### Cd2TeSe (P-4m2): biaxial strain in the (001) plane required for a given volume per atom

Task: find the biaxial strain in the (001) plane that brings the volume per atom of Cd2TeSe (P-4m2) to 33.53 Å³ (tolerance 0.02 Å³). Method: optB88-vdW, program: CP2K. Runs can be carried out at 0, +1, +2 and +3 % and at no other setting.

A first calculation at 0 % returns 33.09 Å³. The value so far is too low. Since stretching a crystal usually gives it more volume, the next run uses +1 %. It gives 33.26 Å³. A line through the last two points meets the target at about +2.6 %. The run at +3 %, the nearest setting, yields 33.52 Å³. The result lies within the tolerance, and the search stops here, after three runs.